Which of 11 crystals that contain strontium has a formation energy of −2.31 eV/atom, within 0.10 eV/atom? We calculate the formation energy for one candidate at a time, with PBEsol in the unnamed code. Below is the volume per atom of each candidate, as found in earlier calculations.

```
candidate           volume per atom (Å³)
SrSnO3 (Imma)                      13.24
Sr2RuPbO6 (I4/m)                   13.73
SrAlGaS4 (P4/nbm)                  22.90
SrCuSb (P6_3/mmc)                  25.17
SrPt2Si (P6_222)                   19.86
BaSrZrTiO6 (Pm)                    13.41
SrAuGe3 (I4mm)                     21.25
BaSrTi2O6 (P4/mmm)                 12.15
Sr2ZrRuO6 (I4/m)                   12.78
SrCd2Ag (P4/mmm)                   23.93
SrCu2Pb3O6 (C2)                    14.65
```

Among crystals that contain strontium, a larger volume per atom mostly goes with a higher formation energy. Earlier results show this. It guides our choice. We start with Sr2ZrRuO6. The result is −2.64 eV/atom. Too low. We need a larger volume per atom, so we take SrCu2Pb3O6 (14.65 Å³). It gives −1.18 eV/atom. Linear estimate puts the volume per atom at about 13.20 Å³, so SrSnO3 (13.24 Å³) is next. It gives −2.32 eV/atom. So this is the crystal we were looking for.